Goal: among 11 crystals of four elements, find one with a density of 8.8 g/cm³ within 0.2 g/cm³. Each candidate is calculated in turn with PET-OMAD-S using UPET 0.3.1. The table below lists the mean atomic mass of each candidate, which is already known.

| candidate | mean atomic mass (u) |
|---|---|
| Zn2Cd2Te3Se (R3m) | 102.2 |
| Al3InAs2P2 (Pmm2) | 50.9 |
| Pb5TeSe2S2 (I4mm) | 138.6 |
| CaZnSbF (P4/nmm) | 61.6 |
| AlB4Sb2As3 (Imm2) | 53.9 |
| TiTaSiGe (Pmm2) | 82.4 |
| IrMoSiGe (Pmm2) | 97.2 |
| TiAlWC (P6_3mc) | 67.7 |
| Sc2GaBN4 (P3m1) | 28.3 |
| Sr6SeCN2 (P4/mmm) | 64.5 |
| MgCd2Te2S (I-4m2) | 89.4 |

Among crystals of four elements, earlier results show that a higher mean atomic mass mostly goes with a higher density, and the choice follows this.

The first candidate is TiAlWC, and its density comes out as 8.5 g/cm³. Since the result falls short of the target, TiTaSiGe follows, with a higher mean atomic mass of 82.4 u, and yields 8.8 g/cm³. The search ends here, after two runs: this crystal meets the target, 8.8 g/cm³.